8 crystals of space group Aem2 that contain sulfur are candidates. Goal: band gap 0.66 eV within 0.06 eV. The band gap of each is computed in turn with PBEsol in GPAW.

The mean atomic mass of each candidate is already known:

| candidate | mean atomic mass (u) |
|---|---|
| In2CdS4 | 67.2 |
| GaCuTeS | 73.2 |
| ZnIn2S4 | 60.5 |
| GaAuTeS | 106.6 |
| GaAgTeS | 84.3 |
| CuAg2AsS4 | 60.3 |
| ZnGa2S4 | 47.6 |
| Ag2SiPbS4 | 72.4 |

Earlier results for crystals of space group Aem2 that contain sulfur show that those with a higher mean atomic mass mostly have a smaller band gap. This guides the choice of candidates.

1. The first candidate is ZnIn2S4, with a band gap of 1.40 eV.
2. A candidate with a higher mean atomic mass should bring the value down. The next one is GaCuTeS, whose mean atomic mass is 73.2 u, and it gives 0.00 eV.
3. By a linear estimate from the last two results, the target lies at about 67.2 u in mean atomic mass. Next is In2CdS4 (67.2 u): 1.15 eV.
4. Linear estimate: target at mean atomic mass ≈ 69.8 u. The closest remaining candidate, Ag2SiPbS4 at 72.4 u, gives 0.25 eV.

Outcome: no match. Expected mean atomic mass: 67.2 u to 72.4 u, based on results to date and the rule guiding the search. Untried candidates in this interval: none. Closest: Ag2SiPbS4, at 0.25 eV. Total: four runs.